Runs with SevenNet-0+D3(BJ) in SevenNet 0.13.0 are used to find the biaxial strain in the (0001) plane at which the mean nearest-neighbour distance of W2TeSe2S (P3m1) equals 2.544 Å within 0.001 Å. Calculations are available only at the following settings: -0.8, 0, +0.8 and +1.6 %.

Starting at 0 %, the run gives 2.534 Å.

So far the result is too low. It is known that stretching a crystal usually moves its atoms apart. The search therefore continues with +1.6 % and obtains 2.544 Å.

That falls within the tolerance, which ends the search. It took two runs in total.